At which pressure does the lattice parameter c of LaYAl2O6 (Imm2) reach 5.2372 Å, within 0.0040 Å? I answer this question with calculations using r2SCAN in VASP. The available data are limited to the settings 0, 3, 6, 9 and 12 GPa.

A first calculation at 0 GPa yields 5.3183 Å. It is known that pressure usually shortens the lattice parameters. With the current value too high, this points me towards 3 GPa, where the result is 5.2965 Å.

A linear estimate from the last two results places the target near 11.2 GPa. I therefore ran at 12 GPa, the closest setting available, which gives 5.2371 Å. This lies within the tolerance of the target, so I end the search here, after three runs.